Exercise: searching crystals that contain gallium for a wanted band gap

Exercise: which of 12 crystals that contain gallium has a band gap of 0.279 eV, within 0.040 eV? The band gap is calculated with PBE in Quantum ESPRESSO, one candidate at a time. Structure relaxation was done earlier, with PBEsol. We start from the mean atomic mass, which is known for all candidates:

```
candidate,mean atomic mass (u)
Ta3Ga2Mo3C4 (P3m1),85
GaInTeSe (P3m1),98
GaAlAs2 (Pmc2_1),62
Sc4AlGaN6 (Cm),30
LaGa2 (P6/mmm),93
GaSbAs2 (P-4m2),85
Ga2Tl2TeSe2S (Fmm2),108
ScGaN2 (P-3m1),36
YAl2Ga5O12 (R3),34
Ga3InN4 (P-4m2),48
AlGaSbP (Pmm2),62
GaIn4Sb5 (Imm2),114
```

To choose, we look at earlier results for crystals that contain gallium. There, a smaller band gap mostly goes with a higher mean atomic mass.

The search begins with YAl2Ga5O12, which gives 3.149 eV.

This is too high. So we pick a crystal with a higher mean atomic mass: GaIn4Sb5, with 114 u. It gives 0.000 eV.

Fit a straight line to the last two results. The target then lies at a mean atomic mass of roughly 107 u. So we take Ga2Tl2TeSe2S, whose mean atomic mass is 108 u. It gives 0.290 eV.

This is the crystal sought. We found it after three runs.